We sought the biaxial strain in the (110) plane at which the density of ZrO2 (P4_2/nmc) reaches 6.35 g/cm³, within 0.02 g/cm³. The density was calculated with PBEsol in VASP 6.6.1. Only -2, -1, 0, +1 and +2 % are available as settings for the runs.

Starting at +2 %, we obtain 5.96 g/cm³.

The current result is too low. Because stretching a crystal usually lowers its density, the search moved to +1 %, which gave 6.05 g/cm³.

From a straight line through the last two results, the target lies at about -2.3 %. At -2 %, the closest setting, the value is 6.35 g/cm³.

This lies within the tolerance, which ends the search after three runs.

We list the runs in the table below. They appear in the order in which they were made.

| strain (%) | density (g/cm³) |
|---|---|
| 2 | 5.96 |
| 1 | 6.05 |
| -2 | 6.35 |